Finding the biaxial strain in the (100) plane that gives Ge2SnTe3 (Cm) its wanted density

This search asks at which biaxial strain in the (100) plane Ge2SnTe3 (Cm) reaches a density of 5.89 g/cm³, within 0.02 g/cm³. UPET 0.3.1 with PET-OMat-S supplies the values. The available runs use -3, -2, -1 and 0 %, and nothing lies in between.

The search begins at −3 %, which gives 6.22 g/cm³.

So far the value is too high. We know that stretching a crystal usually lowers its density. This points to −1 % as the next setting, and it yields 6.00 g/cm³.

Drawing a straight line through the last two results, we expect the target at about 0.0 %. The closest setting we can use is 0 %, which yields 5.90 g/cm³.

With 5.90 g/cm³ at 0 %, the result lies close enough to 5.89 g/cm³, and the search ends after three runs.

The table below lists every run described above, in the order in which we make them.

\begin{tabular}{lr}
\hline
strain (\%) & density (g/cm³) \\
\hline
-3 & 6.22 \\
-1 & 6.00 \\
0 & 5.90 \\
\hline
\end{tabular}